**Reaching a target mean nearest-neighbour distance in KCl (CsCl type) by varying the share of Cl replaced by Br**

The question addressed by these r2SCAN+D4 calculations in VASP is at which share of Cl replaced by Br the mean nearest-neighbour distance of KCl (CsCl type) equals 3.25 Å, within a tolerance of 0.01 Å. Runs can be performed at 0, 25, 50, 75 and 100 %, and at no settings in between.

Starting from 75 %, the first result is 3.39 Å.

To learn which way the value moves, a second run is made at 100 %, since the result so far is too high. This run gives 3.42 Å.

The result moved away from the target, and the search turns to 25 %, on the opposite side, which yields 3.30 Å.

The last step brought the value closer but not far enough, so 0 % is tried next, with a result of 3.25 Å.

This is within the tolerance of the target, so the search ends here.